The transverse speed of sound of crystals that contain oxygen: selecting a candidate with a desired value

Which of 12 crystals that contain oxygen has a transverse speed of sound of 3.41 km/s, to within 0.08 km/s? To answer this, the transverse speed of sound is calculated with PET-OMat-S in UPET for one candidate at a time.

The mean atomic mass of each candidate, already known, is listed in the following table.

```
candidate                  mean atomic mass (u)
HfTi2SnO8 (P2)                            43.41
Ca3TaO4 (Pm-3m)                           45.65
MoSe2O9 (Cmmm)                            33.16
TaIrO4 (P2_1/c)                           72.86
MnZn3Cd2O6 (P3m1)                         47.66
CaBe3O4 (I-42m)                           16.39
TaAgO3 (cubic perovskite)                 67.36
CdP2O6 (P-31m)                            30.04
Li2TaPO6 (R3)                             32.18
BaCaMn2O6 (Fm-3m)                         38.33
NiAs2O6 (P-31m)                           33.84
Hf2TiVO8 (C2/m)                           48.65
```

Earlier results for crystals that contain oxygen show that those with a higher mean atomic mass mostly have a lower transverse speed of sound, and this guides the choice of candidates.

1. The first candidate is Li2TaPO6, for which the transverse speed of sound comes out as 4.76 km/s.
2. To lower the result, the search moves to a higher mean atomic mass, selecting TaAgO3 (67.36 u). The value obtained is 3.08 km/s.
3. Being too low, this value points to a crystal with a lower mean atomic mass. Hf2TiVO8, with 48.65 u, is calculated next and gives 3.84 km/s.

On the basis of the results obtained so far and the criterion that guided the search, the desired crystal would be expected to have a mean atomic mass between 48.65 u and 67.36 u. None of the remaining candidates falls within this interval, and the search therefore ends without a match. The closest result was that of TaAgO3, at 3.08 km/s.